Among 11 films that contain carbon, we seek one with a work function of 4.42 eV (within 0.04 eV). Candidates are calculated singly, with PBE in VASP, until one meets this. Earlier calculations give the mean nearest-neighbour distance for every candidate, as set out in the following table.

```
candidate         crystal structure    film  mean nearest-neighbour distance (Å)
Ta2Nb2CN3(11-20)               P3m1   7.5 Å                               2.1377
Hf2TaC3(001)                 I4/mmm   6.9 Å                               2.2319
Hf2TiC3(10-10)                P-3m1   8.4 Å                               2.1355
TaNbTeC(100)                   Imm2   4.8 Å                               2.2596
NbW3C4(100)                    Imm2   7.4 Å                               2.1210
TaSiC2(11-20)                   R3m   4.8 Å                               1.8970
AlWCN(11-20)                   P3m1   9.4 Å                               1.9319
Zr3CN2(001)                  I4/mmm  20.9 Å                               2.2821
HfC(110)                  rock salt  11.5 Å                               2.2628
TaWCO(11-20)                   P3m1   9.1 Å                               1.9844
Ti2AlC(10-10)              P6_3/mmc   8.0 Å                               2.2456
```

For films that contain carbon, previous results indicate that the work function is mostly smaller where the mean nearest-neighbour distance is larger. The search makes use of this when choosing the next crystal. For the first candidate, Ta2Nb2CN3(11-20), the work function comes out at 4.24 eV. That is too low, so the next candidate is a crystal with a smaller mean nearest-neighbour distance: Hf2TiC3(10-10), whose mean nearest-neighbour distance is 2.1355 Å. It gives 3.65 eV. Contrary to the rule of thumb, Hf2TiC3(10-10) takes us further from the target. Clearly mean nearest-neighbour distance is not the only factor, and we continue. As the result lies below the target, the next choice is TaWCO(11-20), with a smaller mean nearest-neighbour distance of 1.9844 Å. It gives 4.90 eV. Since the value exceeds the target, the next candidate should have a larger mean nearest-neighbour distance. This is NbW3C4(100), at 2.1210 Å, which yields 4.41 eV. Since this agrees with 4.42 eV, the crystal sought has been found, after four runs.